At which biaxial strain in the (001) plane does BaCaTi2O6 (P4/mmm) reach a volume per atom of 12.264 Å³, within 0.020 Å³? This is determined by calculations with PBEsol in VASP. Runs exist for -0.75, 0, +0.75 and +1.5 % only. Other settings are not covered.

Run 1: 0 %, result 11.998 Å³. Value so far: too low. Physically, stretching a crystal usually gives it more volume. The search therefore moves to +0.75 %, with the result 12.124 Å³. A linear estimate based on the last two runs gives +1.58 %. The closest available setting is +1.5 %. It yields 12.252 Å³. This value meets the target within the tolerance, and the search is finished after three runs.

For reference, the complete list of runs follows, ordered by time of execution.

```
strain (%)  volume per atom (Å³)
0                         11.998
0.75                      12.124
1.5                       12.252
```